## Finding the biaxial strain in the (111) plane that gives GaSb (zinc blende) a target density

At which biaxial strain in the (111) plane does the density of GaSb (zinc blende) come to 5.38 g/cm³, within 0.02 g/cm³? We answer this with calculations using PBEsol in Quantum ESPRESSO. We restrict the calculations to the settings -1.2, 0, +1.2 and +2.4 %, since the setup admits no others.

We start at 0 % and obtain 5.59 g/cm³. The current value is too high. Since stretching a crystal usually lowers its density, the search moves to +2.4 %, which gives 5.39 g/cm³. The value falls within the tolerance. We stop the search.